Which of 12 crystals of space group P3m1 that contain carbon has a maximum zone-centre phonon frequency without LO shift of 904.85 cm⁻¹, within 10.00 cm⁻¹? The maximum zone-centre phonon frequency without LO shift is calculated with SevenNet-l3i5 in SevenNet, one candidate at a time. The table lists the mean nearest-neighbour distance of every candidate, taken from earlier calculations.

| candidate | mean nearest-neighbour distance (Å) |
|---|---|
| TiTa2Nb5C4 | 2.190 |
| Si2SnC3 | 1.815 |
| TaWC | 2.142 |
| Hf3Al2W3C4 | 2.311 |
| HfTa3C2N2 | 2.255 |
| TaVMoC3 | 2.147 |
| Zr3Si5C8 | 1.950 |
| NbCrC | 2.055 |
| TiSi3SnC3 | 2.012 |
| CaBe2CS | 2.037 |
| ZrWC | 2.168 |
| K2Pb2CS | 2.755 |

In earlier results for crystals of space group P3m1 that contain carbon, those whose mean nearest-neighbour distance is larger mostly have a lower maximum zone-centre phonon frequency without LO shift. The selection follows this rule, restricted to crystals of space group P3m1 that contain carbon.

1. The search begins with HfTa3C2N2, whose maximum zone-centre phonon frequency without LO shift comes out at 484.00 cm⁻¹.
2. This is too low, so a crystal with a smaller mean nearest-neighbour distance is next: Si2SnC3, with 1.815 Å. It gives 911.21 cm⁻¹.

This matches the target of 904.85 cm⁻¹ within the tolerance, so the crystal is the one looked for.